This search targets a volume per atom of 20.14 Å³ (within 0.20 Å³) for Ga (Cmce), varying the pressure. All runs use PBE in GPAW 26.7.0. Runs can be performed at 0, 2, 4 and 8 GPa, but not at any intermediate setting.

At 0 GPa, the first result is 20.54 Å³.

Because pressure lowers the volume per atom, a value that is too high points toward 4 GPa. That run gives 19.18 Å³.

Drawing a straight line through the latest two points puts the target near 1.2 GPa. At 2 GPa, the closest setting, the result is 19.79 Å³.

No available setting meets the tolerance. The neighbours 0 GPa and 2 GPa bracket the target of 20.14 Å³, and 2 GPa comes closest at 19.79 Å³. Linear interpolation puts the target near 1.1 GPa.